## A search among films that contain gallium for a target work function

The aim is to identify which of 13 films that contain gallium has a work function of 4.633 eV, to within 0.060 eV. The work function is calculated with PBEsol in VASP, one candidate at a time.

Values of the mean nearest-neighbour distance, obtained in earlier calculations, are available for all candidates and are given below.

```
candidate,crystal structure,film,mean nearest-neighbour distance (Å)
Al2Ga3Sb4As(010),Cm,6.4 Å,2.58
MgGaIn(010),–,"9 Å, Ga at the surface",2.82
Sc3Ta3AlGa3Ge2(110),–,"7 Å, Ge at the surface",2.71
Al2Ga4As3N3(11-20),–,"8 Å, N at the surface",1.97
GaCuAuSn(10-10),–,"7 Å, Ga at the surface",2.56
LiGaCuPTe(110),–,"10 Å, Cu at the surface",2.44
AlGaPt2(110),–,"9 Å, Ga at the surface",2.57
LuGa3(111),Cu3Au type,9.6 Å,2.87
Ga2In3Sb5(100),C2,5.0 Å,2.76
GaIn2(001),I4/mmm,18.9 Å,3.06
La2MnGa6(111),Fm-3m,5.1 Å,2.61
LaGaCu(11-20),–,"8 Å, Cu at the surface",2.62
GaInPt(110),half-Heusler,10.9 Å,2.63
```

The choice of candidates draws on earlier results for films that contain gallium, which indicate that a larger mean nearest-neighbour distance mostly goes together with a smaller work function. Starting with MgGaIn(010), the calculated work function is 3.896 eV. Since the result falls short of the target, the next candidate is chosen with a smaller mean nearest-neighbour distance. This is LiGaCuPTe(110), with a mean nearest-neighbour distance of 2.44 Å, and its calculation yields 4.908 eV. The straight line defined by the last two results reaches the target at a mean nearest-neighbour distance of approximately 2.54 Å. The next calculation is therefore made for GaCuAuSn(10-10), whose mean nearest-neighbour distance of 2.56 Å is closest, and gives 4.312 eV. The search ends here without success. On the basis of the results so far and the rule that directed the search, the wanted crystal would have a mean nearest-neighbour distance between 2.44 Å and 2.56 Å. Among the candidates not yet tried, none lies in this interval. The closest value reached was LiGaCuPTe(110)'s, 4.908 eV.